The search covers 14 crystals of space group P2/m and seeks a band gap of 4.532 eV, within 0.200 eV, using HSE06 in VASP for one candidate after another. The geometries rest on a prior relaxation with PBEsol, a different method from the one used for the values. Each candidate comes with a known mean atomic mass, given below.

```
candidate     mean atomic mass (u)
TaFeSe2O2                    71.12
CaScBiTe2Se2                101.02
Hf3GeO8                      61.34
GaIn3Cu4O8                   49.77
Y6ScInN8                     50.33
Hf2GeSnO8                    56.36
Mg4TiSnO8                    27.98
NbVO5                        31.98
Al5InN6                      27.81
MgPb7S8                     108.20
ScAlGaInN4                   39.06
YScAl2N4                     30.48
La4N3F3                      65.47
SrCaMg4Sb4                   71.20
```

The search relies on a trend from earlier results for crystals of space group P2/m: where the mean atomic mass is higher, the band gap is mostly smaller.

The search starts with TaFeSe2O2, whose band gap comes out at 0.000 eV. That is too low, so the next candidate has a lower mean atomic mass: Al5InN6, with a mean atomic mass of 27.81 u. It gives 4.774 eV. A linear estimate from the last two results places the target near a mean atomic mass of 30.01 u. The closest candidate left is YScAl2N4, at 30.48 u, which yields 1.750 eV. Too low. A candidate with a lower mean atomic mass follows, namely Mg4TiSnO8 at 27.98 u, and yields 4.482 eV. This crystal is the one the search looks for, so the search stops here.